The question was at which pressure the Fermi velocity of TaCo2Ir (P4/mmm) reached 3.304 ×10⁵ m/s, within 0.009 ×10⁵ m/s. It was answered with PBEsol calculations in VASP. Runs were available for 0, 5, 10 and 15 GPa, and only for these.

The first run, at 0 GPa, gave 3.121 ×10⁵ m/s. With the first run at the end of the range and its value too low, only one direction was left to search. The run at 10 GPa followed and returned 3.246 ×10⁵ m/s.

A straight line through the last two runs reached the target at about 14.6 GPa. The nearest available setting was 15 GPa, which gave 3.303 ×10⁵ m/s. The target was reached at 15 GPa, with 3.303 ×10⁵ m/s. The search took three runs.